**Selecting from crystals that contain tungsten by maximum zone-centre phonon frequency without LO shift**

The task: find one of 9 crystals that contain tungsten whose maximum zone-centre phonon frequency without LO shift is 1278 cm⁻¹, within 20 cm⁻¹. We calculate candidates one by one with LDA in SIESTA. The table below shows the volume per atom for each candidate, taken from earlier calculations.

\begin{tabular}{lrr}
\hline
candidate & structure & volume per atom (Å³) \\
\hline
WO2 & rutile & 10.75 \\
ZrWS4 & P-6m2 & 18.64 \\
NbWSe4 & P-6m2 & 20.32 \\
WSi2 & I4/mmm & 13.21 \\
RuW & P4/mmm & 14.36 \\
WC3O8 & C2 & 8.89 \\
TaWS4 & P-6m2 & 17.58 \\
CuW & P4/mmm & 13.23 \\
V3W & Fm-3m & 13.35 \\
\hline
\end{tabular}

Earlier data on crystals that contain tungsten show a trend. Those with a larger volume per atom mostly have a lower maximum zone-centre phonon frequency without LO shift. We let this trend guide the search. WO2 goes first. It gives 776 cm⁻¹. The value falls short. We choose WC3O8, whose volume per atom of 8.89 Å³ is smaller. The calculation yields 1286 cm⁻¹. This is the crystal we are looking for, so the search ends.